**Tuning the volume per atom of MnGeO3 (R-3) by biaxial strain in the (0001) plane**

Which biaxial strain in the (0001) plane gives MnGeO3 (R-3) a volume per atom of 10.405 Å³, within 0.008 Å³? Runs with PBEsol in GPAW settle it. The available settings are -1.5, -1, -0.5 and 0 %, and no others can be run.

At 0 % the result is 10.463 Å³. The value so far is too high. Since stretching a crystal usually gives it more volume, the next setting is -0.5 %. It gives 10.410 Å³. This meets the target of 10.405 Å³ within the tolerance, and the search ends after two runs.